It is asked at which biaxial strain in the (0001) plane the minimum direct gap of GaInP2 (P3m1) reaches 1.01 eV, within 0.03 eV. The question is answered by calculations with r2SCAN in VASP. The settings open to calculation are restricted to -3, -1.5, 0, +1.5 and +3 %.

A first calculation is made at 0 %, giving 0.86 eV.

The value obtained is too low. To establish which way to go, a further run is carried out at +1.5 %, which yields 0.70 eV.

A linear estimate from the last two runs places the target at about -1.4 %. The run is therefore made at -1.5 %, the nearest available setting, and yields 1.02 eV.

The deviation from the target of 1.01 eV is within the tolerance, so the search stops here, after three runs in all.